**Which share of Ga replaced by In brings Al2Ga2AsP3 (Amm2) to the wanted lattice parameter c?**

Our target is a lattice parameter c of 11.59 Å for Al2Ga2AsP3 (Amm2), within 0.02 Å. We vary the share of Ga replaced by In and calculate each setting with PBE in VASP 6.6.1. We restrict the search to 0, 25, 50, 75 and 100 %, since the setup allows runs at these settings only.

We begin with a run at 0 %, which gives 11.12 Å.

At the outermost setting the first run gives a value that is too low. The remaining candidates all lie on one side, and the next run, with 50 %, gives 11.32 Å.

The direction is right and the step too small. We go on to 100 % and get 11.58 Å.

This falls within the tolerance, which completes the search in three runs.